Share of V replaced by Ta as a control parameter for the density of TiV3O8 (P2/m)

This section determines the share of V replaced by Ta at which the density of TiV3O8 (P2/m) equals 4.5 g/cm³ to within 0.2 g/cm³, using PBEsol calculations in VASP 6.6.1. Calculations can be carried out only at 0, 33.3, 66.7 and 100 %.

The first run, at 100 %, gives 8.7 g/cm³. The search began at an extreme of the available settings. The value obtained there was too high, which leaves only settings on one side. Of these, 66.7 % is taken next and gives 7.4 g/cm³. The value moved towards the target but not far enough. Continuing in the same direction, the run at 0 % gives 4.6 g/cm³. With this result inside the tolerance, the search ends.